# The mean nearest-neighbour distance of C (single layer) as a function of strain along the line at right angles to a shortest lattice vector under uniaxial stress, with a search for a target value

Here I determine, with GFN1-xTB calculations in tblite, the strain along the line at right angles to a shortest lattice vector under uniaxial stress at which C (single layer) has a mean nearest-neighbour distance of 1.4241 Å within 0.0005 Å. Runs were possible only at 0, +1, +2 and +4 %, so the answer is limited to these settings.

Starting at +1 %, I get 1.4211 Å. So far the result is too low, and stretching a crystal usually moves its atoms apart. I therefore tried +2 % next and got 1.4238 Å. With this, the search is done. The result is within the tolerance, and it took two runs.